Finding the pressure that gives NbPtTe2Se2 (P2/m) a target lattice parameter a

We look for the pressure at which NbPtTe2Se2 (P2/m) has a lattice parameter a of 5.610 Å, within 0.009 Å, and run PBE+D3(BJ) calculations in VASP 6.6.1 to find it. For this question, the data set offers runs at 0, 0.5, 1 and 2 GPa and nowhere else.

The first run, at 0 GPa, gives 5.792 Å.

The current value is too high, and pressure usually shortens the lattice parameters. The search therefore continues with 1 GPa, where it finds 5.688 Å.

From a linear estimate through the last two points, the target lies near 1.75 GPa. We take 2 GPa, the nearest setting, and get 5.609 Å.

The target, 5.610 Å, is reached within the tolerance, and the search stops.